# Which of the crystals that contain lithium has the wanted volume per atom

I looked for a crystal among 10 crystals that contain lithium whose volume per atom is 8.4 Å³, allowing 0.5 Å³ either way, using PBE in the unnamed plane-wave code on one candidate at a time. For each candidate the table gives the known mean atomic mass.

\begin{tabular}{lr}
\hline
candidate & mean atomic mass (u) \\
\hline
Li2GeSeS2 (Cc) & 38.27 \\
Li2Sb2Se3S (Pm) & 65.80 \\
Li5Al4 (P-3m1) & 15.85 \\
Na7LiSe4 (P-43m) & 40.31 \\
Li2HN (R3m) & 7.22 \\
Na4LiF5 (I4/mmm) & 19.39 \\
Li2AgGe (R-3m) & 48.59 \\
CsLiAuCl3 (Ama2) & 73.86 \\
Li2Te (antifluorite) & 47.16 \\
LiPb (CsCl type) & 107.07 \\
\hline
\end{tabular}

In earlier results for crystals that contain lithium, the mean atomic mass and the volume per atom mostly rise together, with a higher mean atomic mass usually meaning a larger volume per atom. This guides my choice.

The first run, on LiPb, gives 22.7 Å³. Too high, so I move to a lower mean atomic mass and pick Li2Te (47.16 u). The result is 23.0 Å³. Against the rule of thumb, Li2Te takes the value further from the target. So the mean atomic mass is not the only factor, and the search continues. To bring the value down I go to a lower mean atomic mass: Li2HN at 7.22 u gives 8.4 Å³. This is the crystal I was looking for.